## Pressure as a control on the maximum atomic spin moment of VMnAsP (P3m1)

At which pressure does the maximum atomic spin moment of VMnAsP (P3m1) come to 1.60 μB, within 0.01 μB? We answer this with optB86b-vdW calculations in VASP 6.6.1. We take the crystal structures as relaxed with PBEsol and do not relax them again. Runs are available at 0, 1.5, 3, 4.5 and 6 GPa and at no other setting.

A first calculation at 1.5 GPa gives 1.76 μB.

This is too high, and one run does not show which way to go, so we try 4.5 GPa next. It gives 1.65 μB.

From the last two runs, a linear estimate puts the target at about 5.9 GPa. The run at 6 GPa, the nearest available setting, returns 1.60 μB.

The value is close enough to the target, so the search concludes after three runs.

The table below lists every run described above, in the order we carry them out.

| pressure (GPa) | max. spin moment of an atom (μB) |
|---|---|
| 1.5 | 1.76 |
| 4.5 | 1.65 |
| 6 | 1.60 |